The question is at which biaxial strain in the (001) plane the density of TiNi2PtSi4 (Pm) reaches 6.92 g/cm³, within 0.01 g/cm³. Calculations with PBE in the unnamed code answer it. Calculations can be performed at -0.8, 0, +0.8 and +1.6 % and at no other setting.

Run 1: 0 %. Result: 7.01 g/cm³. The current value is too high. It is known that stretching a crystal usually lowers its density. The next setting is chosen on that basis. The run uses +1.6 %. It gives 6.92 g/cm³. The condition is fulfilled. No further runs are needed.